Finding the strain along [001] under uniaxial stress that gives WMo2 (Fmmm) a target mean nearest-neighbour distance

The question is at which strain along [001] under uniaxial stress the mean nearest-neighbour distance of WMo2 (Fmmm) reaches 2.7242 Å, within 0.0020 Å. This is answered by calculations with EAM in LAMMPS 22 Jul 2025. It should be kept in mind that calculations are possible at 0, +1.5, +3 and +4.5 % and at no other settings.

Starting at +3 %, the result is 2.7110 Å. Too low a value is obtained. To find the direction, a further run was made at +4.5 %, with a result of 2.7001 Å. A straight line through the last two runs reaches the target at about +1.2 %. The nearest available setting is +1.5 %, which gives 2.7228 Å. That lies within the tolerance, and no further runs were needed.